The aim is to find the biaxial strain in the (100) plane at which the density of AlGaInAs3 (Imm2) reaches 4.745 g/cm³, within 0.020 g/cm³. This is determined by a series of PBE calculations in VASP 6.6.1. Within this study, a crystal can be evaluated at -1.5, 0, +1.5 and +3 % only.

The first run, at +1.5 %, gives 4.632 g/cm³. The result up to this point is too low. Given that stretching a crystal usually lowers its density, the setting 0 % is examined next. It gives 4.734 g/cm³. The result lies within the tolerance, so the search is concluded.